### Maximum zone-centre phonon frequency without LO shift of TaWMoS6 (single layer) as a function of biaxial strain in its plane

For TaWMoS6 (single layer), the biaxial strain in its plane is varied until the maximum zone-centre phonon frequency without LO shift is within 1.00 cm⁻¹ of 433.20 cm⁻¹. The runs use PBEsol in the unnamed code. No runs can be made at settings other than -1.2, 0, +1.2 and +2.4 %.

At 0 %, the first calculation gives 423.82 cm⁻¹. Since the result is too low and the direction of change is unknown from one point, a run at +1.2 % is added. It yields 414.45 cm⁻¹. A linear estimate based on the last two runs gives roughly -1.2 %. The next run uses -1.2 %, nearest to that, and yields 433.80 cm⁻¹. This run is within the tolerance. No further settings are tried.